## Searching sheets that contain gallium for a target band gap

We calculate the band gap of 11 sheets that contain gallium with r2SCAN+D3(BJ) in VASP, one candidate at a time, until one comes within 0.1 eV of 2.6 eV.

For reference, the candidates and their mean nearest-neighbour distances from earlier calculations are:

```
candidate	form	mean nearest-neighbour distance (Å)
Ga3In3Te2Se4	2 layers	2.56
GaIn5Se6	2 layers	2.59
Ga6TeSe5	2 layers	2.46
GaInS2	single layer	2.43
GaTeCl	2 layers	2.33
GaS	parallel, S over S	2.33
Ga2In4TeSe5	2 layers	2.58
Ga2TeSe	parallel, Se over a hollow	2.50
GaInSeS	parallel, Se over In	2.49
Ga2InTeSe2	2 layers	2.53
Ga4In2Se3S3	2 layers	2.41
```

In earlier results for sheets that contain gallium, the band gap was mostly smaller where the mean nearest-neighbour distance was larger. We use that to pick the next candidate.

First up is Ga4In2Se3S3. The calculation gives a band gap of 1.9 eV. Too low, so we pick a candidate with a smaller mean nearest-neighbour distance. GaTeCl has 2.33 Å and gives 2.6 eV. That meets the target: GaTeCl gives 2.6 eV. The search took two runs.